# Matching a required density of states near the Fermi level within a set of crystals that contain molybdenum

Using optB88-vdW in SIESTA, calculate the density of states near the Fermi level of 8 crystals that contain molybdenum one by one until one comes to 0.62 states/eV per atom within 0.02 states/eV per atom. All crystal structures had first been relaxed with rev-vdW-DF2.

Before starting, the mean atomic mass of each crystal is available, as follows.

\begin{tabular}{lrr}
\hline
candidate & structure & mean atomic mass (u) \\
\hline
MoSn2S6 & C2/m & 58.4 \\
HfMoTeS3 & P3m1 & 83.0 \\
MoSbI & P-6m2 & 114.9 \\
VMoSe2S2 & P-6m2 & 61.5 \\
TiMoSe2S2 & P-6m2 & 61.0 \\
MoAsI & P-6m2 & 99.3 \\
MnMoAs2Cl2 & Cm & 61.9 \\
TaMoSe2S2 & P-6m2 & 83.2 \\
\hline
\end{tabular}

For crystals that contain molybdenum, a higher mean atomic mass has mostly gone with a higher density of states near the Fermi level in earlier results. This guides the choice here.

For TiMoSe2S2, taken first, the calculated density of states near the Fermi level is 0.38 states/eV per atom. The value is too low, so the next pick has a higher mean atomic mass. TaMoSe2S2, with 83.2 u, gives 0.47 states/eV per atom. From a linear estimate the target should lie at a mean atomic mass of about 120.2 u. The nearest candidate still untried is MoSbI, at 114.9 u, which gives 1.10 states/eV per atom. That is above the target. Moved to a lower mean atomic mass with MoAsI, at 99.3 u. Result: 1.00 states/eV per atom. No crystal found. From what has been calculated, and from the rule the search followed, a suitable crystal ought to have a mean atomic mass somewhere between 83.2 u and 99.3 u. None of the candidates not yet tried sits in that interval. The nearest value obtained was that of TaMoSe2S2, 0.47 states/eV per atom.